We screen 14 crystals that contain magnesium for a shear modulus of 69.8 GPa, with a tolerance of 2.0 GPa. Each calculation uses PBE in VASP and treats a single candidate. The following table lists the formation energy of every candidate from earlier calculations.

```
candidate       structure  formation energy (eV/atom)
Mg2PI                P3m1                      -0.816
LiMgSb       half-Heusler                      -0.370
MgBeO2                 Cm                      -2.563
Mg4TeS3              Amm2                      -1.232
Mg2ZnTe2S            P3m1                      -0.754
MgGa2P2          P6_3/mmc                      -0.393
MgCd2HgSe4           Amm2                      -0.668
Mg2Cd2Te3Se           R3m                      -0.711
MgHgSe2              P3m1                      -0.712
MgIn3              P4/mmm                      -0.039
Mg2ZnCdS4            P3m1                      -1.054
MgBeSe2            P6_3mc                      -0.923
MgSi2SnO7              C2                      -2.480
MgCd              WC type                      -0.068
```

Among crystals that contain magnesium, those with a higher formation energy mostly have a lower shear modulus, according to earlier results. The search uses this trend. Our first candidate, MgCd, yields 14.6 GPa. Since the value is below the target, we try MgSi2SnO7, with a lower formation energy of -2.480 eV/atom. This gives 68.5 GPa. It matches 69.8 GPa within the tolerance. The search ends after two runs.